Out of 10 crystals that contain selenium, the goal is one with a density of 5.6 g/cm³, within 0.1 g/cm³. Candidates are calculated one after another with PBE in the unnamed plane-wave code. For each candidate the mean atomic mass is already available:

\begin{tabular}{lrr}
\hline
candidate & structure & mean atomic mass (u) \\
\hline
B2Se & P6\_3mc & 33.53 \\
Nb2WSe5 & P-6m2 & 95.56 \\
SbSe2 & fluorite & 93.23 \\
Be3CdSe4 & I4/mmm & 56.92 \\
LuSc4Se3 & Pm-3m & 73.96 \\
GaBiSe3 & R3m & 103.12 \\
GaBiSe3 & I4/mcm & 103.12 \\
Mo2Se3 & P-6m2 & 85.76 \\
ZnSe3 & P6\_3/mmc & 75.57 \\
ZnSe & P4\_12\_12 & 72.18 \\
\hline
\end{tabular}

Earlier results for crystals that contain selenium show that those with a higher mean atomic mass mostly have a higher density. That is a useful guide when choosing the next candidate.

1. The calculation for GaBiSe3 (I4/mcm), the first candidate, gives 6.9 g/cm³.
2. The result is above the target, so I moved to a crystal with a lower mean atomic mass, namely LuSc4Se3 (73.96 u). That gives 5.5 g/cm³.

So this crystal is the one, found after two runs.